Pressure as a control on the mean nearest-neighbour distance of CsK2Sb (Heusler)

This search targets a mean nearest-neighbour distance of 3.59 Å, within 0.01 Å, for CsK2Sb (Heusler). The variable is the pressure, and PBEsol calculations in VASP supply each value. Runs are available at 0, 1.5, 3, 4.5 and 6 GPa and at no other settings.

The first run, at 0 GPa, gives 3.70 Å. The value so far is too high. Since pressure usually brings the atoms closer together, the search moves to 1.5 GPa, which gives 3.60 Å. This meets the target of 3.59 Å within the tolerance, so no further runs are needed.